### Exercise: setting the mean nearest-neighbour distance of MgZnO2 (R3m) by changing the biaxial strain in the (0001) plane

The goal is to find the biaxial strain in the (0001) plane that brings the mean nearest-neighbour distance of MgZnO2 (R3m) to 2.0040 Å, with a tolerance of 0.0004 Å. Each run is a PBE calculation in VASP. In this exercise, calculations are limited to 0, +1, +2 and +3 %.

Our first run is at 0 %. The result is 1.9910 Å. So far the value is too low. Since stretching a crystal usually moves its atoms apart, the next run uses +2 %, which gives 2.0029 Å. The direction was right, the step too small. At +3 %, further along, the result is 2.0048 Å. Between +2 % and +3 % there is no other setting to try, and the target of 2.0040 Å falls between their results. Neither result is within the tolerance. We report +3 % as the closest, with 2.0048 Å, and note that a straight line between the two results crosses 2.0040 Å at about +2.6 %.